Finding the right pressure for a target maximum zone-centre phonon frequency without LO shift of Au5Sn (R32)

The question here: at what pressure does the maximum zone-centre phonon frequency without LO shift of Au5Sn (R32) reach 167.5 cm⁻¹, within 2.0 cm⁻¹? We answer it with PBEsol calculations in the unnamed code. Only the settings 0, 5, 10, 15 and 20 GPa can actually be computed here.

We start at 0 GPa and get 141.6 cm⁻¹. We started at the edge of the range and landed too low. From here the search can only go one way, so we try 10 GPa. This gives 166.5 cm⁻¹. This lands close enough to 167.5 cm⁻¹, and we stop.